## Adjusting the pressure to bring AlN (wurtzite) to a target density

AlN (wurtzite): which pressure gives a density of 3.269 g/cm³, to within 0.006 g/cm³? Calculations with PET-OMat-S in UPET should answer this. We are restricted to 0, 2, 4 and 8 GPa. Any other setting cannot be run.

Starting at 8 GPa gives 3.329 g/cm³.

As the value is too high and pressure raises the density, the search moves to 4 GPa. This gives 3.267 g/cm³.

The run at 4 GPa, with 3.267 g/cm³, is close enough to 3.269 g/cm³. Total: two runs.

The runs, interpolated, would give exactly 3.269 g/cm³ at about 4.13 GPa.